One candidate at a time, r2SCAN calculations in VASP are used to find which of 10 films with (001) faces reaches an ionisation energy of 6.195 eV, to within 0.090 eV.

For reference, the band gap of each candidate, known from previous calculations, is tabulated here.

```
candidate        crystal structure             film  band gap (eV)
Na3SbS4(001)                 I-43m           17.8 Å          2.502
AuTeI(001)                  P2_1/c            7.1 Å          1.551
CsCl(001)                rock salt            7.1 Å          5.384
TiO2(001)                     C2/m            6.3 Å          2.969
RhSbS(001)                   P2_13           12.0 Å          0.405
Si3Sn(001)                    Cmcm  6.0 Å, H-capped          1.676
Li4PH(001)                  I4_1/a           12.1 Å          1.699
SrWO4(001)                  I4_1/a           11.8 Å          4.769
Al2Ga2GeO8(001)               C2/m            7.6 Å          1.969
CsI3(001)                     Pnma           15.1 Å          2.174
```

For films with (001) faces, a larger band gap has mostly been found together with a higher ionisation energy in earlier results. The next candidate was selected on this basis.

First run, TiO2(001): ionisation energy 7.189 eV. Too high. Next is Li4PH(001), whose band gap is smaller (1.699 eV). Result: 3.485 eV. By the linear estimate, the band gap should be about 2.628 eV. Nearest among the remaining crystals: Na3SbS4(001), 2.502 eV, giving 6.470 eV. A straight line through the last two results puts the target at a band gap of about 2.428 eV. Of those left, CsI3(001) comes nearest (2.174 eV) and gives 6.217 eV. The crystal sought is therefore this one. No further candidates were examined.